To find the strain along [100] under uniaxial stress that brings the mean nearest-neighbour distance of NbWO4 (I-4m2) to 1.9841 Å within 0.0008 Å, runs with LDA in VASP are made at several settings. Runs could be performed at 0, +0.75, +1.5 and +2.25 % and at no other settings.

To begin with, a run at 0 % gives 1.9779 Å.

The value so far was too low. Since stretching a crystal usually moves its atoms apart, the next run moved to +1.5 %, which gave 1.9855 Å.

Next comes +0.75 %, between 0 % and +1.5 %, whose results enclose the target. It gives 1.9817 Å.

In the end, none of the available settings is suitable. The target of 1.9841 Å sits between the results of +0.75 % and +1.5 %, neither of which is close enough. The best available is +1.5 %, at 1.9855 Å, while linear interpolation points to about +1.22 %.